Task: among 12 crystals of the Cu3Au type, find one whose Fermi velocity is 8.43 ×10⁵ m/s, within 0.30 ×10⁵ m/s. Candidates are computed one after another. We use revPBE in Quantum ESPRESSO. From earlier calculations we have the following mean nearest-neighbour distances.

```
candidate  mean nearest-neighbour distance (Å)
Ag3Pt                                    2.919
FePd3                                    2.769
Fe3Pt                                    2.661
Zr3Al                                    3.112
Zr3Si                                    3.062
Zr3Hf                                    3.214
InAg3                                    3.034
MgAg3                                    2.978
InPt3                                    2.873
Ni3Pt                                    2.600
AlPt3                                    2.779
FePt3                                    2.775
```

Among crystals of the Cu3Au type, a larger mean nearest-neighbour distance mostly goes with a higher Fermi velocity. Earlier results show this. We use it to pick the next candidate. First candidate: MgAg3, with a Fermi velocity of 11.93 ×10⁵ m/s. This is too high. So a crystal with a smaller mean nearest-neighbour distance comes next. That is FePt3, with a mean nearest-neighbour distance of 2.775 Å. It gives 3.27 ×10⁵ m/s. A linear estimate asks for a mean nearest-neighbour distance of about 2.896 Å. Of the remaining crystals, InPt3 is nearest, with 2.873 Å. This gives 3.78 ×10⁵ m/s. The result lies below the target. So we move to a larger mean nearest-neighbour distance. Ag3Pt, with 2.919 Å, gives 8.60 ×10⁵ m/s. Target reached: Ag3Pt gives 8.60 ×10⁵ m/s. In total, four runs were made.